Searching crystals of four elements for a target Debye temperature

Among 14 crystals of four elements, the search looks for a Debye temperature of 352 K, within 8 K. Each candidate receives its own calculation with SevenNet-l3i5 in SevenNet 0.13.0. Earlier calculations give the volume per atom of each candidate, as the following table lists.

```
candidate   structure  volume per atom (Å³)
Sr2NbAlO6       Fm-3m                12.237
YCu2SiGe         I4mm                16.406
ZrHfNb2O8        C222                14.130
Cs2HgPBr6      P4/mmm                34.547
HfSi2SnO8        P2_1                20.543
HfNiRuSi2        Cccm                14.712
Lu4MgHgS8       F-43m                24.238
Al3BSb2As2       Pmm2                24.226
HfFeNiSi2        Cccm                13.650
Li4ZrS3O       Cmc2_1                17.963
VFeNi3Pd3       P-4m2                12.873
HfCrCN            R3m                10.537
La2ScAlO6          R3                13.616
Hf4VCN4           R3m                11.335
```

For crystals of four elements, earlier results link a larger volume per atom to a lower Debye temperature in most cases. The choice of the next candidate follows this trend.

A calculation for Al3BSb2As2, the first candidate, gives a Debye temperature of 284 K.

The result falls short of the target. The search moves to a smaller volume per atom and takes HfSi2SnO8 (20.543 Å³), which gives 275 K.

Against the rule of thumb, HfSi2SnO8 lands further from the target. The volume per atom is not all that counts. Since the value lies below the target, the search picks YCu2SiGe, whose volume per atom of 16.406 Å³ is smaller. It gives 353 K.

With this match, the search concludes after three runs.